# Identification of a crystal with the required Debye temperature among crystals that contain barium

The search covers 15 crystals that contain barium, with a target Debye temperature of 578.45 K and a tolerance of 10.00 K. Calculations are made with rigid-ion Morse in LAMMPS 22 Jul 2025, one candidate at a time. Each candidate is listed below together with its known mean atomic mass.

| candidate | mean atomic mass (u) |
|---|---|
| BaCaZr2O6 (Amm2) | 45.59 |
| Ba2TiSnO6 (P4/mmm) | 53.72 |
| BaSrZr2O6 (I-42m) | 50.34 |
| Ba4SiGe3O12 (P1) | 49.36 |
| BaSrZrSnO6 (P4_2/mmc) | 53.09 |
| Ba3MgO4 (Pm-3m) | 62.54 |
| BaSr2Zr2SnO9 (Cmmm) | 50.51 |
| BaTiO3 (cubic perovskite) | 46.64 |
| Ba2Sn3O8 (C2/m) | 58.37 |
| BaSr2TiSn2O9 (P-3m1) | 49.46 |
| BaSrZrSnO6 (Pmmm) | 53.09 |
| Ba2SrCaTi4O12 (I4/mmm) | 39.29 |
| Ba2Zr2Ti3O12 (R-3) | 41.72 |
| BaCaSn2O6 (Amm2) | 51.08 |
| Ba2SrTi3O9 (P-3m1) | 43.32 |

Among crystals that contain barium, a higher mean atomic mass has mostly been found together with a lower Debye temperature in earlier calculations, and the search is guided accordingly.

BaSrZr2O6 is calculated first, giving 557.97 K. Too low. A lower mean atomic mass is chosen next, that of Ba4SiGe3O12 (49.36 u), which yields 249.28 K. Contrary to the rule of thumb, Ba4SiGe3O12 lies further from the target, which shows that the mean atomic mass alone does not decide. The search goes on. Since the value is too low, Ba2SrCaTi4O12 is calculated next for its lower mean atomic mass of 39.29 u. The result is 586.23 K. This crystal is therefore the one that was sought, and the search ends.